## A search of crystals that contain strontium for a target mean nearest-neighbour distance

Our question is which of 17 crystals that contain strontium has a mean nearest-neighbour distance equal to 2.67 Å, within a tolerance of 0.04 Å. We answer it by calculating one candidate at a time, with WC in SIESTA 5.4.2.

The table below gives the mean atomic mass of each candidate, which is known in advance.

| candidate | mean atomic mass (u) |
|---|---|
| SrTiO3 (cubic perovskite) | 36.70 |
| Sr2ZrPbO6 (Fm-3m) | 56.97 |
| BaSrPb2O6 (Imm2) | 73.53 |
| SrBiSbO6 (P312) | 57.15 |
| Sr2ZrO4 (I4/mmm) | 47.21 |
| Sr2AsBr (R-3m) | 82.52 |
| SrCa2PbO (P4/mmm) | 78.20 |
| SrCaNb2O6 (P4/mmm) | 40.95 |
| KSrNb2O6 (P4/mmm) | 40.85 |
| SrPb3 (R-3m) | 177.30 |
| Sr2SO (R-3m) | 55.82 |
| Sr2Cl2O (Cmmm) | 52.43 |
| SrLi4N2 (I4_1/amd) | 20.48 |
| BaSrZr2O6 (I-42m) | 50.34 |
| SrS2 (I4/mmm) | 50.58 |
| Sr2ScTaO6 (Pmm2) | 49.71 |
| Sr2NbSnO6 (P4/mmm) | 48.29 |

To choose among the candidates, we can draw on earlier results for crystals that contain strontium. In these, crystals with a higher mean atomic mass mostly have a larger mean nearest-neighbour distance.

A first calculation is made for SrLi4N2. The result is 2.08 Å. This is too low, so we next choose a crystal with a higher mean atomic mass: BaSrPb2O6, whose mean atomic mass is 73.53 u. It gives 2.27 Å. Because this is too low, the next run is for Sr2AsBr, a crystal with a higher mean atomic mass (82.52 u). It yields 3.11 Å. We are above the target, so we look for a lower mean atomic mass. The choice falls on SrCa2PbO, with 78.20 u, which gives 2.65 Å. This crystal therefore meets the target of 2.67 Å, and the search is complete. It took four runs.